Volume per atom of crystals that contain cadmium: search for a set value

Task: among 11 crystals that contain cadmium, find one with a volume per atom of 33.85 Å³ (tolerance 0.80 Å³). Method: PBE, in VASP, one candidate per run.

Each candidate, with its mean atomic mass, which is already known:

| candidate | structure | mean atomic mass (u) |
|---|---|---|
| AlCd2 | cubic Laves | 83.93 |
| SrCdCl4 | P4/mmm | 56.97 |
| Mg3Cd2Te3 | R-3m | 85.07 |
| ZnCd2Te3 | I-4m2 | 112.17 |
| CdS | P6_3mc | 72.23 |
| Zn2CdO3 | P6/mmm | 48.53 |
| BeCd3S4 | P-43m | 59.31 |
| KCd2 | I4/mmm | 87.97 |
| MgCd5Te6 | P3m1 | 112.66 |
| BeCdS4 | P-43m | 41.61 |
| Be3Cd2O3 | R-3m | 37.48 |

In earlier results for crystals that contain cadmium, the volume per atom is mostly larger where the mean atomic mass is higher. This is used to select among the candidates.

First, BeCdS4. Result: 23.24 Å³.

Too low, so a crystal with a higher mean atomic mass is next: CdS, with mean atomic mass 72.23 u. It gives 26.17 Å³.

Since the last result is too low, the next candidate has a higher mean atomic mass: KCd2, at 87.97 u, giving 33.69 Å³.

This crystal is the one sought, and the search ends.